Which of 10 crystals that contain gallium has an electronic permittivity of 11.4, within 0.2? To answer this, the electronic permittivity is calculated candidate by candidate at the PBEsol level using VASP.

The table below gives the minimum direct gap of each candidate, taken from previous calculations.

```
candidate          minimum direct gap (eV)
AlGaCu2O4 (Pnnm)                     1.502
Sc3Zn2GaO8 (R-3m)                    2.923
AlGa3P4 (P-4m2)                      1.490
AlGaCu2O4 (P2/m)                     1.467
Sc2AlGaO6 (P-6m2)                    3.349
Ga3AlN4 (P-43m)                      2.316
Ga2O3 (Cmcm)                         1.488
ScGaBi2O6 (R-3)                      2.727
Ga4AsP3 (P-4m2)                      1.365
NbGaF8 (Cmmm)                        3.501
```

In the case of crystals that contain gallium, earlier work shows that a larger minimum direct gap is largely associated with a lower electronic permittivity, and the search is steered accordingly.

The initial calculation, for ScGaBi2O6, returns an electronic permittivity of 6.4. The result is below the target, so Ga4AsP3, with a smaller minimum direct gap of 1.365 eV, is calculated next and gives 11.3. This crystal thus satisfies the target, and the search ends after two runs in total.